## Finding the biaxial strain in the (001) plane that gives Si7Ge (P-43m) a chosen band gap

For Si7Ge (P-43m), which biaxial strain in the (001) plane gives a band gap of 0.27 eV? Within 0.01 eV is close enough. Calculations with PBE in FLEUR will tell. Before these calculations, each crystal structure had been relaxed with PBEsol. The available settings are -2.25, -1.5, -0.75 and 0 %. No others can be run.

Run one, at 0 %, returns 0.39 eV. Starting at an extreme setting gave a value that was too high. Only one direction is now open. The next run uses −0.75 % and returns 0.34 eV. A straight line through the last two runs reaches the target at about −1.80 %. The nearest setting available is −1.5 %. It gives 0.27 eV. That lies within the tolerance. The search is complete after three runs.